The goal is a lattice parameter c of 6.42 Å, within 0.01 Å, for Ce3ZrO8 (C2/m). The setting to adjust is the pressure, and each run uses PBEsol in the unnamed code. You may choose from 0, 5, 10 and 20 GPa, and no other settings are possible.

A first calculation at 0 GPa yields 6.51 Å. So far the result is too high, and it is known that pressure usually shortens the lattice parameters. The search therefore continues with 10 GPa and obtains 6.42 Å. With this, the result is within the tolerance and we stop after two runs.